Which strain along [0001] under uniaxial stress gives SnSe2 (CdI2 type) a minimum direct gap of 0.96 eV, within 0.01 eV? Runs with LDA in PySCF are carried out until this is settled. The crystal structures had been relaxed with r2SCAN+D3(BJ) before these calculations. Calculations can be carried out only at the following settings: -1, 0, +1 and +2 %.

Starting at −1 %, the value comes out as 0.80 eV. An extreme setting was tried first. Its result falls short of the target, which leaves settings on one side only. Next: 0 %, with 0.88 eV.

A linear estimate from the last two runs places the target near +1.0 %. We therefore run at +1 %, the closest setting available, and obtain 0.96 eV. The result falls within the tolerance, and the search stops after three runs.